Task: among 10 crystals of space group P4mm, find one with an elastic constant C12 of 51 GPa (tolerance 5 GPa). Method: PBEsol, in the unnamed plane-wave code, one candidate per run.

For each candidate, the volume per atom is already available from earlier calculations:

| candidate | volume per atom (Å³) |
|---|---|
| HfTiCN | 10.835 |
| TiTaRhRu | 14.861 |
| RbTi2PC | 22.575 |
| HfTi3CN3 | 10.081 |
| WMoSi2Ge2 | 14.078 |
| ZrTaV2Ge2 | 15.617 |
| CsTi2PC | 23.762 |
| Ca2In3As3 | 23.078 |
| AlRhRuMo | 13.742 |
| KTi2PC | 21.474 |

In earlier results for crystals of space group P4mm, the elastic constant C12 is mostly lower where the volume per atom is larger. This is used to select among the candidates.

Starting with ZrTaV2Ge2, the elastic constant C12 comes out as 208 GPa. The result exceeds the target. Next: Ca2In3As3, whose volume per atom is larger (23.078 Å³). Result: 48 GPa. This meets the target of 51 GPa, so the search ends with this crystal.